A crystal with a longitudinal speed of sound of 6.024 km/s, to within 0.100 km/s, is to be found among 11 crystals of two elements. Each candidate is calculated in turn with SevenNet-0 in SevenNet.

Values of the volume per atom from earlier calculations are given below for all candidates.

| candidate | volume per atom (Å³) |
|---|---|
| GaSb (zinc blende) | 30.04 |
| Si5Ge3 (P-43m) | 21.51 |
| NiPt (P4/mmm) | 13.38 |
| CoS (rock salt) | 12.80 |
| Co2Ni (CdI2 type) | 10.88 |
| NiRu2 (P-3m1) | 12.99 |
| PdTe (NiAs type) | 22.24 |
| LaZn (CsCl type) | 26.56 |
| Y2O3 (R-3c) | 14.95 |
| SnO2 (P4_2/mnm) | 12.60 |
| SiO2 (P4_2/mnm) | 8.03 |

Among crystals of two elements, a larger volume per atom has mostly been found together with a lower longitudinal speed of sound in earlier results, and the selection was guided accordingly. GaSb is calculated first. A longitudinal speed of sound of 3.444 km/s is obtained. The last value lies below the target. Moving to a smaller volume per atom, PdTe (22.24 Å³) is calculated, and 3.475 km/s is obtained. Since the value is too low, a candidate with a smaller volume per atom is chosen. Y2O3 (14.95 Å³) gives 6.564 km/s. The last value lies above the target. Moving to a larger volume per atom, Si5Ge3 (21.51 Å³) is calculated, and 6.044 km/s is obtained. The target 6.024 km/s is thereby met, so this crystal was taken as the one looked for.